Here I try to find, out of 13 crystals of three elements, one whose effective hole mass is 1.04 mₑ within 0.10 mₑ. Each candidate is calculated separately with RPBE in SIESTA 5.4.2. The geometries used here had been relaxed with PBEsol in advance.

The band gap of each candidate is known from earlier calculations and is listed below.

| candidate | band gap (eV) |
|---|---|
| HgSe2C2 (Pc) | 2.122 |
| Al5In2As7 (I-4m2) | 1.391 |
| Si3GeO8 (C2) | 4.847 |
| Si3CO8 (P3m1) | 5.073 |
| Ge3CO8 (C2) | 3.551 |
| LuAlO3 (P-3m1) | 3.220 |
| YTaO4 (P2/c) | 4.037 |
| Si4PbC5 (P3m1) | 0.505 |
| Na2LiS3 (Amm2) | 0.597 |
| In2AsP (Pm) | 0.368 |
| Sc3InO6 (Cm) | 3.641 |
| In5SbP4 (I-4) | 0.651 |
| LaLuO3 (P-3m1) | 3.153 |

I chose candidates with this in mind: among crystals of three elements, earlier results show that the effective hole mass is mostly larger where the band gap is larger.

1. Si4PbC5 comes first, and its effective hole mass is 0.61 mₑ.
2. Since the value is below the target, I choose Al5In2As7, whose band gap is larger at 1.391 eV. Its result is 0.21 mₑ.
3. Contrary to the rule of thumb, Al5In2As7 took the value further from the target. The band gap clearly does not decide everything, and I go on. To bring the value up, I pick HgSe2C2, with a larger band gap (2.122 eV), and get 1.06 mₑ.

This crystal meets the target of 1.04 mₑ, which ends the search.